A crystal with a band gap of 2.0 eV, within 0.2 eV, is sought among 9 crystals that contain lutetium. One candidate at a time is calculated with PBEsol in SIESTA. The crystal structures had been relaxed beforehand with a different method, PBE.

The candidates and their known mean atomic masses are listed below.

| candidate | structure | mean atomic mass (u) |
|---|---|---|
| LuGa5Co | P4/mmm | 83.2 |
| Lu2ScInN4 | R3m | 70.7 |
| LaLuAl2O6 | P4/mmm | 46.4 |
| LuZrPt4 | C2/m | 174.4 |
| LuBO3 | R-3c | 46.8 |
| LuYO3 | R3c | 62.4 |
| LaLuAl2O6 | I-42m | 46.4 |
| LaLu2YO6 | Pm | 67.4 |
| RbLuSO | R3m | 77.1 |

Among crystals that contain lutetium, a higher mean atomic mass mostly goes with a smaller band gap. This is known from earlier results. We use it to choose the next candidate.

1. The first candidate is LaLu2YO6, with a band gap of 3.4 eV.
2. Since the value is too high, LuGa5Co is taken next for its higher mean atomic mass of 83.2 u. The result is 0.0 eV.
3. A linear estimate gives a mean atomic mass of about 73.9 u. Among the remaining candidates, RbLuSO comes closest at 77.1 u. It gives 1.9 eV.

This crystal meets the target within the tolerance. The search is complete.